Here is our question. At which biaxial strain in the (110) plane does the mean nearest-neighbour distance of GaAl3N4 (P-4m2) reach 1.891 Å, within 0.001 Å? We answer it with PBEsol calculations in ABINIT. Keep in mind that only a few settings are available. They are -3.6, -2.4, -1.2 and 0 %.

At 0 %, the first calculation yields 1.905 Å. The current value is too high. Here the physics helps, since stretching a crystal usually moves its atoms apart. The next setting is therefore -2.4 %. It gives 1.891 Å. -2.4 % is the answer. It gives 1.891 Å, which meets the target of 1.891 Å. This took two runs.